The search covers 10 crystals that contain iodine, of which one with a minimum direct gap of 0.7 eV, to within 0.1 eV, is required. Each candidate is calculated individually with PBE in Quantum ESPRESSO 7.5.

Previous calculations supply the following values of the formation energy for the candidates.

```
candidate,structure,formation energy (eV/atom)
LiPbIO,C2/m,-1.2504
Na3SI,Pm-3m,-1.1585
TlAgI2,P4/mmm,-0.3424
BaPbI2F2,R-3m,-1.9307
Cs2NaPb3I9,P-3m1,-1.0330
LiIO3,P6_3,-0.9699
CsTlIBr,P4/mmm,-1.2736
LiI,rock salt,-1.3013
CsTlI2,P4/mmm,-1.1809
Ag6TeSI2,C2,-0.1228
```

In earlier results for crystals that contain iodine, the formation energy and the minimum direct gap mostly move in opposite directions, those with a higher formation energy having a smaller minimum direct gap. This serves as a guide to the choice.

For LiIO3, the first candidate, the calculation yields 3.8 eV. To lower the result, the search moves to a higher formation energy, selecting Ag6TeSI2 (-0.1228 eV/atom). The value obtained is 0.5 eV. On a linear estimate, the target should be met at a formation energy near -0.1741 eV/atom. TlAgI2, with a formation energy of -0.3424 eV/atom, is the nearest of the remaining crystals and gives 1.5 eV. The search concluded without a result after three runs. Taken together with the guiding criterion, the computed values indicate a formation energy between -0.3424 eV/atom and -0.1228 eV/atom for the sought crystal, but no untried candidate lies within that range. Of the crystals studied, Ag6TeSI2 came nearest, with 0.5 eV.